Progress report: searching crystals of space group R32 that contain oxygen for a chosen band gap

Which of the 9 crystals of space group R32 that contain oxygen reaches a band gap of 2.20 eV, within 0.10 eV? We answer this by calculating candidates one at a time with vdW-DF-cx in SIESTA. We did not relax the structures with the same method. They had been relaxed with PBE before these calculations.

Below is the mean atomic mass of each candidate, which is available before any of the new calculations.

```
candidate,mean atomic mass (u)
ScInO3,42
HfTi2PbO6,58
CaSc2NbO6,32
CaSc2ZrO6,32
SrHfTi2O6,46
BaHfTi2O6,51
AlInO3,38
CaSc2HfO6,40
GaInO3,47
```

Earlier results for crystals of space group R32 that contain oxygen show that those with a higher mean atomic mass mostly have a smaller band gap. We use this to guide the choice of candidates. The first candidate is CaSc2ZrO6, and its band gap comes out as 3.14 eV. Too high. We therefore moved to a higher mean atomic mass and took AlInO3, with 38 u. It yields 2.24 eV. The result lies close enough to 2.20 eV, which makes this crystal the one we wanted. The search ended after two runs.